Using PBE in VASP, the biaxial strain in the (010) plane is varied until the volume per atom of GaIn2As2N (Imm2) lies within 0.040 Å³ of 22.690 Å³. Only the settings 0, +0.8, +1.6 and +2.4 % were available for the runs.

The first run, at 0 %, gives 22.414 Å³. It is known that stretching a crystal usually gives it more volume. With the current value too low, this points to +1.6 %, and the result there is 22.924 Å³. Drawing a straight line through the last two results puts the target at about +0.87 %. Of the available settings, +0.8 % is nearest, and it gives 22.665 Å³. With this value inside the tolerance, the search stops after three runs.

For reference, each run described above appears in the following table, in order of execution.

| strain (%) | volume per atom (Å³) |
|---|---|
| 0 | 22.414 |
| 1.6 | 22.924 |
| 0.8 | 22.665 |